# Screening of films with (010) faces for ionisation energy

Calculations with r2SCAN in VASP 6.6.1, made for one candidate at a time, are used to identify which of 10 films with (010) faces has an ionisation energy of 3.6 eV, within 0.1 eV. Before these calculations, all structures had been relaxed using PBEsol.

The following table lists the band gap of each candidate, known from earlier calculations.

\begin{tabular}{lrrr}
\hline
candidate & crystal structure & film & band gap (eV) \\
\hline
HfTiO4(010) & P2\_1/m & 5.8 Å & 4.64 \\
La3YO6(010) & Cm & 5.8 Å & 3.03 \\
Sr2ZnWO6(010) & P2\_1/c & 8.4 Å & 2.57 \\
MgZn2Cd2Te5(010) & Imm2 & 8.9 Å & 2.16 \\
Si2Ge3C(010) & Cm & 3.6 Å & 0.90 \\
AlIn2Sb2As(010) & Imm2 & 19.9 Å & 0.77 \\
Al3Ga2AsP4(010) & Cm & 7.8 Å & 1.55 \\
Cs2RbKS6(010) & Cm & 15.3 Å & 1.74 \\
CaMgSi(010) & Pnma & 11.0 Å & 0.34 \\
Li4BrCl3(010) & C2/m & 5.5 Å & 5.10 \\
\hline
\end{tabular}

Guided by earlier results for films with (010) faces, in which a larger band gap mostly came with a higher ionisation energy, the search picks its candidates accordingly. Calculation begins with Al3Ga2AsP4(010), which gives 5.8 eV. Since the result exceeds the target, the next candidate is CaMgSi(010), with a smaller band gap of 0.34 eV. Its result is 3.5 eV. The result matches the target of 3.6 eV within the tolerance, so this is the crystal that was looked for.